## Searching crystals that contain germanium for a target minimum direct gap

The search covers 12 crystals that contain germanium. The goal is a minimum direct gap of 1.18 eV, within 0.20 eV. One by one, candidates get an HSE03 calculation in VASP. These calculations start from structures that were already relaxed with PBE.

One property is known from the start: the mean atomic mass. The table lists it for every candidate.

```
candidate          mean atomic mass (u)
Y2SiGeO7 (Cm)                        36
Si2GeN4 (R3m)                        26
Si5Ge7 (P3m1)                        54
TiGeO4 (Pnc2)                        31
SiGe7 (P3m1)                         67
Sc2GeTe3Se (Imm2)                    89
Ge2TeS (Cm)                          76
Sr6SiGeO2 (Pmma)                     66
SiGe (P-3m1)                         50
GeSnO4 (Pnc2)                        43
SiGe7 (P-43m)                        67
HfGeO4 (Pnc2)                        53
```

For crystals that contain germanium, earlier results point one way. When the mean atomic mass is higher, the minimum direct gap is mostly smaller. That helps decide which candidate to try.

1. We start with SiGe7 (P-43m). The result is 0.72 eV.
2. That falls short. Next is Sr6SiGeO2, whose mean atomic mass is lower at 66 u. The calculation yields 0.53 eV.
3. Against expectation, Sr6SiGeO2 moved the value away from the target. The mean atomic mass is only part of the story. We keep looking. To bring the value up, we need a lower mean atomic mass. Si5Ge7 has 54 u and gives 1.06 eV.

The result is within the tolerance of the target value. This crystal is the answer.